# Locating a wanted Young's modulus among crystals of space group Imm2

The task in this entry is to find, among 9 crystals of space group Imm2, one whose Young's modulus is 117 GPa within 4 GPa. Each candidate is calculated separately with PET-OMat-S in UPET.

For each candidate, the table gives its volume per atom from earlier calculations.

```
candidate	volume per atom (Å³)
Ga4InSb2As3	27.4
Ca2MgCdPd	26.0
Ge9C	21.1
CoNiRuGe6	16.0
AlGa4AsP4	21.4
LiYAlSi2	19.2
Ga5P4N	18.8
Hf2TiCN2	11.3
In2AuSb3	34.3
```

For crystals of space group Imm2, earlier results show that a lower Young's modulus mostly comes with a larger volume per atom. This guides my choice among the candidates.

Beginning with In2AuSb3, I get 12 GPa.

Since the result lies below the target, I choose a candidate with a smaller volume per atom. It is Ga4InSb2As3 (27.4 Å³), and the result is 73 GPa.

Drawing a straight line through the two latest results, I expect the target at a volume per atom of roughly 22.4 Å³. Among those left, AlGa4AsP4, at 21.4 Å³, is nearest, and I obtain 116 GPa.

This crystal meets the target of 117 GPa, so the search ends here.